This entry tracks a search for the share of In replaced by Al that brings the volume per atom of In5Sb2As3 (Cm) to 28.232 Å³, within 0.400 Å³, using PBEsol+D3(BJ) calculations in SIESTA. Calculations are available only at the following settings: 0, 20, 60, 80 and 100 %.

Starting from 20 %, the first result is 28.997 Å³. The result lies above the target. To learn which way to move, a second run was made at 80 %, and it gives 25.985 Å³. With the target bracketed by 20 % and 80 %, the next setting is 60 %, between them. The result is 27.004 Å³. Here the available settings are simply too coarse. The target of 28.232 Å³ falls between neighbouring settings 20 % and 60 %, and neither result is within the tolerance. Interpolating in a straight line gives about 35 %. The closest actual result is 28.997 Å³, for 20 %.